Goal: a minimum direct gap of 1.714 eV for MgCdSn2O6 (R3), within 0.008 eV, by choice of biaxial strain in the (0001) plane. The runs are done with PBEsol in VASP. The calculations can be set up for the following settings and no others: -1, -0.5, 0, +0.5 and +1 %.

Starting at 0 % gives 1.810 eV.

This is too high, and one run does not show which way to go. A second run at +0.5 % gives 1.765 eV.

A straight line through the last two points hits the target at about +1.07 %. At +1 %, the closest available, we obtain 1.717 eV.

The run at +1 % gives 1.717 eV and meets the target. In total the search needed three runs.